Maximum zone-centre phonon frequency without LO shift across crystals of space group Imm2: search for a target value

This search looks through 11 crystals of space group Imm2 for a maximum zone-centre phonon frequency without LO shift of 798 cm⁻¹, within 20 cm⁻¹. I ran LDA calculations in VASP for one candidate after another.

I list the candidates with their mean atomic mass, which was available before the search.

| candidate | mean atomic mass (u) |
|---|---|
| TaNbN2 | 75.47 |
| TaNbP2 | 83.95 |
| Al4GaAs5 | 55.23 |
| TaNbAs2 | 105.92 |
| In2BAsP2 | 62.89 |
| TaNbBi2 | 172.95 |
| YScGaN3 | 40.93 |
| Si4GeSn5 | 77.85 |
| TaNbSb2 | 129.34 |
| SrCaZr2O6 | 40.61 |
| MgZn2O3 | 33.84 |

Earlier results for crystals of space group Imm2 show that those with a higher mean atomic mass mostly have a lower maximum zone-centre phonon frequency without LO shift. I use this to guide the choice.

I began with TaNbN2, whose maximum zone-centre phonon frequency without LO shift I calculated as 605 cm⁻¹. The result is below the target. Next came SrCaZr2O6, with a lower mean atomic mass of 40.61 u, which gave 800 cm⁻¹. With this result inside the tolerance, I have found the crystal, after two runs.